## Selecting from crystals of space group P3m1 that contain phosphorus by mean nearest-neighbour distance

In this example we search 13 crystals of space group P3m1 that contain phosphorus for a mean nearest-neighbour distance of 2.3884 Å, allowing 0.0200 Å, and we calculate the mean nearest-neighbour distance of one candidate at a time with MS2 in GPAW. As a guide, the following table gives the known mean atomic mass of each candidate.

| candidate | mean atomic mass (u) |
|---|---|
| GaAlP2 | 40 |
| Al3AsP2 | 36 |
| AlIn2AsP2 | 66 |
| GaBP2 | 36 |
| Ga3As2P | 65 |
| Al2GaP2N | 33 |
| In3AsP2 | 80 |
| Al2InAsP2 | 51 |
| Al2GaSbP2 | 51 |
| AlGaSbP | 62 |
| LaAlAsP | 68 |
| AlIn3As3P | 78 |
| GaInP2 | 62 |

For crystals of space group P3m1 that contain phosphorus, earlier results suggest that the mean atomic mass and the mean nearest-neighbour distance tend to rise together: a higher mean atomic mass mostly comes with a larger mean nearest-neighbour distance. This helps us choose among the candidates.

1. Beginning with GaBP2, we find a mean nearest-neighbour distance of 2.0844 Å.
2. Since the value is too low, the search turns to a higher mean atomic mass, choosing LaAlAsP (68 u). It gives 2.5531 Å.
3. Since the result is too high, Al2GaSbP2 comes next. Its mean atomic mass of 51 u is lower. The calculation gives 2.4168 Å.
4. This is too high, so a crystal with a lower mean atomic mass is chosen next: GaAlP2, with a mean atomic mass of 40 u. It gives 2.3720 Å.

With this result inside the tolerance, we have found the crystal we were looking for.